At which biaxial strain in the (10-10) plane does YZnGaO4 (R3m) have a density of 5.529 g/cm³? A deviation of up to 0.008 g/cm³ is accepted. The search uses PBEsol calculations run in VASP. The set of accessible settings is limited to -1.6, -0.8, 0, +0.8 and +1.6 %.

At 0 %, the first run gives 5.576 g/cm³. Status: the value is too high. Known relation: stretching a crystal usually lowers its density. Next setting: +0.8 %. Result: 5.534 g/cm³. The target of 5.529 g/cm³ is met within the tolerance. The search stops here.